### Matching a wanted Debye temperature within crystals of space group R3m that contain sulfur

Target: a Debye temperature of 236 K, with a tolerance of 6 K, from a pool of 12 crystals of space group R3m that contain sulfur. We calculate candidates one by one with MACE-MPA-0 in MACE 0.3.16.

Earlier calculations provide the volume per atom for every candidate, listed in the following table.

| candidate | volume per atom (Å³) |
|---|---|
| GdAgS2 | 26.618 |
| Zn7Se3S4 | 21.691 |
| Mn2Hg2SeS3 | 25.562 |
| Mg5Te4S | 31.973 |
| Cd2Pb3SeS4 | 24.961 |
| Sn4SeSO6 | 17.399 |
| Zn2Pb3SeS4 | 25.908 |
| Cd4SnTeS4 | 23.055 |
| Cd7Se2S5 | 27.377 |
| GeS | 21.007 |
| Hg5Se2S3 | 28.666 |
| Mg2Zn3Se4S | 24.367 |

For crystals of space group R3m that contain sulfur, earlier results point to a pattern: when the volume per atom is larger, the Debye temperature is mostly lower. We choose candidates with that in mind.

1. The first calculation, for Hg5Se2S3, gives a Debye temperature of 150 K.
2. Below the target, so a smaller volume per atom is next: Cd4SnTeS4 with 23.055 Å³. Result: 219 K.
3. A straight line through the last two results puts the target at a volume per atom of about 21.673 Å³. The nearest remaining candidate is Zn7Se3S4, at 21.691 Å³, and it gives 303 K.

So here is where the search ends. Going by the results so far and the rule we searched with, the crystal we want should have a volume per atom between 21.691 Å³ and 23.055 Å³. None of the untried candidates falls in that window. The closest we got was Cd4SnTeS4, at 219 K.